Exercise: the minimum direct gap of Al6AsP5 (Cm) as a function of the strain along [001] under uniaxial stress

Using VASP and LAK, we search for the strain along [001] under uniaxial stress at which Al6AsP5 (Cm) reaches a minimum direct gap of 2.446 eV within 0.005 eV. Before these calculations, all structures were relaxed with a different method, r2SCAN. Calculations are available only at the following settings: -2, -1, 0, +1 and +2 %.

We begin at 0 % and obtain 2.503 eV.

The value is too high, but one result does not show the direction. A second run at −2 % gives 2.449 eV. Since this result is within the tolerance of the target, no further run is needed.